The aim is to find the biaxial strain in the (0001) plane at which the volume per atom of ZrTa2C3 (P-3m1) reaches 12.199 Å³, within 0.040 Å³. Calculations with r2SCAN in VASP 6.6.1 are used to answer this. Calculations are available only at the settings 0, +1.2, +2.4 and +3.6 %.

Starting at 0 %, the calculation produces 11.730 Å³.

It is established that stretching a crystal usually gives it more volume. Since the value so far is too low, the search moved to +1.2 %, where the calculation gave 11.918 Å³.

The value moved toward the target without reaching it. Continuing in the same direction, a run at +3.6 % gives 12.314 Å³.

A straight line fitted to the previous two runs crosses the target at about +2.9 %. The next calculation uses the closest available setting, +2.4 %, and yields 12.112 Å³.

No available setting meets the tolerance. The settings +2.4 % and +3.6 % are neighbours, and the target of 12.199 Å³ lies between their results, but neither result is close enough. The closer of the two is +2.4 %, with 12.112 Å³. A straight line between the two results reaches the target at about +2.9 %.